Using the unnamed code with PBE, I determine at which share of S replaced by Se the maximum zone-centre vibration frequency of SiS2 (single layer) is 596.93 cm⁻¹, to within 2.00 cm⁻¹. The set of settings I can compute is fixed to 0, 12.5, 50, 75 and 100 %, and no other setting can be checked.

I begin with a run at 100 % and obtain 478.93 cm⁻¹.

The first run, at the extreme end of the available settings, gave a result that was too low, so only the settings on one side of it remain. I continue with 50 %, which gives 560.05 cm⁻¹.

The linear estimate from the last two runs is about 27 %. The closest setting is 12.5 %. It gives 596.98 cm⁻¹.

This is within the tolerance, so I stop here.